Calculations with PBE in VASP serve to find the strain along [010] under uniaxial stress that brings the band gap of ZrTi2GeO8 (P2) to 2.674 eV, to within 0.006 eV. Calculations are available only at -1.5, 0, +1.5 and +3 %, so the answer must be chosen from these settings.

At −1.5 %, the starting point, the result is 2.705 eV. The opening run, at the outermost setting, returned a value that is too high. The remaining candidates all lie on one side of it, so 0 % follows, with a result of 2.670 eV. The result is within the tolerance, which ends the search after two runs. Interpolation between the runs puts the exact value of 2.674 eV at about −0.17 %.